Locating the biaxial strain in the (0001) plane that gives Nb2AsC (P6_3/mmc) a chosen strain normal to the plane

Target: a strain normal to the plane of 1.69 % for Nb2AsC (P6_3/mmc), within 0.20 %. The setting varied is biaxial strain in the (0001) plane, and each run uses MACE-MPA-0 in MACE. Runs can be performed only at -1.5, -0.75, +0.75 and +1.5 %.

At +1.5 %, the first result is -1.45 %. The value so far is too low. Since a crystal that is stretched in a plane usually gets thinner across it, the next setting is -0.75 %, which gives 0.79 %. By a linear estimate the target lies at about -1.65 %. The nearest setting is -1.5 %, and it returns 1.63 %. This is within the tolerance, so the search ends.